The strain along [111] under uniaxial stress at which GaAs (zinc blende) reaches a target minimum direct gap

At which strain along [111] under uniaxial stress does the minimum direct gap of GaAs (zinc blende) reach 0.198 eV, within 0.020 eV? SG4 calculations in VASP 6.6.1 answer this. Runs are possible at 0, +1.2, +2.4 and +3.6 %, and at no other setting.

At 0 %, the first calculation yields 0.508 eV. The run at the extreme setting returns a value above the target. This leaves settings on one side only, and the next candidate there is +1.2 %. It yields 0.410 eV. A linear estimate puts the target at about +3.8 %. The closest available setting is +3.6 %, which yields 0.192 eV. The result meets the target 0.198 eV within the tolerance, and we stop here after three runs.